One candidate at a time, PBE calculations in VASP 6.6.1 give the formation energy of 11 crystals that contain tellurium until one reaches -0.0966 eV/atom, within 0.0200 eV/atom.

For all candidates, the mean atomic mass is available beforehand:

| candidate | mean atomic mass (u) |
|---|---|
| V2Te3 (R-3) | 96.9 |
| Hg4TeSeS2 (R3m) | 134.1 |
| MgSn2Pb2Te2Se3 (Cm) | 116.8 |
| GaGeBiTe4 (P2) | 123.1 |
| Ga4TeSeS2 (Pm) | 68.7 |
| Li2ZrTeO6 (R3) | 32.9 |
| Sn4TeSeS2 (Pmmm) | 93.2 |
| Cd2SnTe2Se (Imm2) | 113.0 |
| Zn3HgTeSe2S (Pm) | 89.3 |
| Pt3TeO6 (R3) | 80.9 |
| Al2Au2TeSe3 (C2) | 101.6 |

For crystals that contain tellurium, a higher mean atomic mass has mostly come with a higher formation energy in earlier results, and the choice uses this.

Cd2SnTe2Se comes first, with a formation energy of -0.3373 eV/atom.

Too low. A crystal with a higher mean atomic mass comes next: GaGeBiTe4, at 123.1 u. It gives -0.1083 eV/atom.

The search ends here, after two runs. This crystal is the one sought.